Finding the biaxial strain in the (010) plane that sets the in-plane stress of Ti3WO8 (C222)

The question is at which biaxial strain in the (010) plane the in-plane stress of Ti3WO8 (C222) reaches 8.7 GPa, within 0.8 GPa. Calculations with PBEsol in VASP answer it. Runs are available only at -3, -1.5, +1.5 and +3 %.

At -3 %, the first run gives -7.3 GPa. The last result was too low. The next setting was chosen on the side indicated by a known effect. That effect is that more stretching needs more tensile stress. With -1.5 %, the value is -3.7 GPa. From a straight line through the last two runs, the target lies at about +3.7 %. At +3 %, the nearest setting, the result is 8.7 GPa. This value lies close enough to the target of 8.7 GPa. The search is complete.